## Searching crystals that contain copper for one with the wanted elastic constant C13

To find which of 9 crystals that contain copper has an elastic constant C13 within 4.0 GPa of 106.6 GPa, I calculated the candidates in turn with PBEsol, using the unnamed plane-wave code. I already had the volume per atom of every candidate from previous calculations, listed below.

\begin{tabular}{lrr}
\hline
candidate & structure & volume per atom (Å³) \\
\hline
Ti2AlCu & P3m1 & 15.1 \\
ZnCdCu2O4 & P4/mmm & 10.4 \\
AlCu2Pt & I-4m2 & 12.9 \\
InCuAu2 & P-6m2 & 17.0 \\
CuGeAsS & R3m & 19.7 \\
TiCdCu2S4 & I-42m & 19.5 \\
Ti2CuRu & P4/mmm & 14.0 \\
CaCu2S2 & I4/mmm & 16.1 \\
CoNiCu & P3m1 & 10.7 \\
\hline
\end{tabular}

For crystals that contain copper, previous results suggest that a larger volume per atom tends to mean a lower elastic constant C13, and I picked candidates accordingly. The first crystal I calculated was ZnCdCu2O4, which gave 153.5 GPa. Too high. Next I took Ti2CuRu, whose volume per atom is larger (14.0 Å³), and got 144.1 GPa. The result exceeded the target, and a candidate with a larger volume per atom was chosen, InCuAu2 at 17.0 Å³. This gave 104.7 GPa. That makes this the crystal I was after, matching 106.6 GPa closely enough.